Calculations with MACE-MPA-0 in MACE are used to identify which of 10 crystals of space group Pnma reaches a Debye temperature of 430.5 K, within 10.0 K, by taking the candidates one at a time.

For each candidate, the mean atomic mass is known in advance, as shown in the following table.

| candidate | mean atomic mass (u) |
|---|---|
| Ca3GeS | 45 |
| MgAgP | 54 |
| SrGaBO4 | 33 |
| HfTaSi | 129 |
| Li2MgP | 17 |
| CaSO3 | 24 |
| SrH2 | 30 |
| MnAsS | 54 |
| Co2PdB | 59 |
| MgCuP | 40 |

Earlier results for crystals of space group Pnma show that those with a higher mean atomic mass mostly have a lower Debye temperature. This trend guides the choice of which candidate to try next. For the first candidate, MnAsS, the Debye temperature is found to be 182.2 K. Since the value lies below the target, we turn to a crystal with a lower mean atomic mass, namely Li2MgP with 17 u, and obtain 495.4 K. A straight line through the last two results puts the target at a mean atomic mass of about 25 u. Of the candidates left, CaSO3 comes nearest, at 24 u, and it gives 429.1 K. With that, the search is over, since this crystal matches the target within the tolerance after three runs.